## Finding the biaxial strain in the (001) plane at which TiWO4 (Cmmm) reaches a target density

The task is to tune the biaxial strain in the (001) plane for TiWO4 (Cmmm) until its density is 7.409 g/cm³, give or take 0.020 g/cm³. Each run is a PBE calculation in the unnamed plane-wave code. The setting is limited to a fixed set. It can take -2.4, -1.2, 0, +1.2 and +2.4 %, and nothing in between.

First run: +1.2 %. Result: 7.307 g/cm³. The current result is too low. We know that stretching a crystal usually lowers its density. So we move to -1.2 %. The result there is 7.511 g/cm³.

A straight line through the last two runs reaches the target at about 0.0 %. The nearest available setting is 0 %. It gives 7.411 g/cm³. The result lies within the tolerance, so the search is over.